# Biaxial strain in the (001) plane needed to reach a target maximum zone-centre phonon frequency without LO shift in ZrGeO4 (I4_1/a)

At which biaxial strain in the (001) plane does the maximum zone-centre phonon frequency without LO shift of ZrGeO4 (I4_1/a) reach 869.90 cm⁻¹, within 4.00 cm⁻¹? This is answered here by calculations with rigid-ion Morse in LAMMPS. For this question, results exist at -1.5, -0.75, 0, +0.75 and +1.5 % only.

We begin at 0 %, where the calculation gives 903.85 cm⁻¹. Since the result is too high and a single run gives no direction, the next calculation is at +1.5 %. The result is 869.88 cm⁻¹. Since this lies within the tolerance, the search is finished. Exactly 869.90 cm⁻¹ would lie at about +1.499 %, according to an interpolation between the runs.